A crystal of the required in-plane Young's modulus among sheets that contain tellurium

The exercise asked which of 10 sheets that contain tellurium had an in-plane Young's modulus of 56 N/m, within 1 N/m. The in-plane Young's modulus was calculated with PBEsol in the unnamed plane-wave code, one candidate at a time.

From earlier calculations, the mean nearest-neighbour distance was available for all candidates, as shown here.

| candidate | mean nearest-neighbour distance (Å) |
|---|---|
| Bi2Sb2Te3Se3 | 2.897 |
| Ga6TeSe3S2 | 2.425 |
| GaInTeS | 2.564 |
| GaIn5Te2Se3S | 2.572 |
| TaWTe3S | 2.559 |
| Sc2In2Te2SeS3 | 2.620 |
| Mo2Te2SeS | 2.521 |
| In6TeSe3S2 | 2.609 |
| Al6TeSe3S2 | 2.413 |
| ZrSnTeSe2S | 2.648 |

Earlier data on sheets that contain tellurium showed a larger mean nearest-neighbour distance mostly paired with a lower in-plane Young's modulus. The next candidate was chosen with this in mind.

The first candidate was Mo2Te2SeS, whose in-plane Young's modulus came out as 105 N/m. Since the last result was too high, a candidate with a larger mean nearest-neighbour distance was taken. For Bi2Sb2Te3Se3 (2.897 Å), 56 N/m was obtained. This crystal fell within the tolerance, so the search was complete after two runs.